On the share of Ga replaced by Al required for a prescribed lattice parameter a of LiGaO2 (P4/mmm)

At which share of Ga replaced by Al does the lattice parameter a of LiGaO2 (P4/mmm) come to 2.8720 Å, within 0.0080 Å? This is determined from PBEsol calculations carried out in VASP 6.6.1. Calculations can be carried out only at 0, 33.3, 66.7 and 100 %.

A first calculation at 66.7 % gives 2.8877 Å. This is too high, and a single run does not show in which direction to move. A second run is therefore made at 0 %, giving 2.9584 Å. The last step was in the wrong direction. A run on the other side, at 100 %, yields 2.8469 Å. The target, 2.8720 Å, lies between the results for 66.7 % and 100 %, which are neighbouring settings, but neither result is within the tolerance. The closest is 66.7 %, with 2.8877 Å. A linear interpolation between the two results reaches the target at about 80 %.